## Dependence of the density of Bi2Te3 (R-3m) on biaxial strain in the (0001) plane, with a search for a set value

The question addressed here is at which biaxial strain in the (0001) plane the density of Bi2Te3 (R-3m) equals 8.08 g/cm³ to within 0.01 g/cm³. Calculations with PBE+D3(BJ) in VASP are used to answer it. The available runs are restricted to the settings -2.25, -1.5, -0.75 and 0 %.

The search starts at 0 %, where the result is 7.91 g/cm³. As the current value is too low and stretching a crystal usually lowers its density, the search moves to −0.75 %. The result there is 7.96 g/cm³.

A straight line through the last two runs reaches the target at about −2.55 %. The nearest available setting is −2.25 %, which gives 8.08 g/cm³. This lies within the tolerance, and the search is complete after three runs.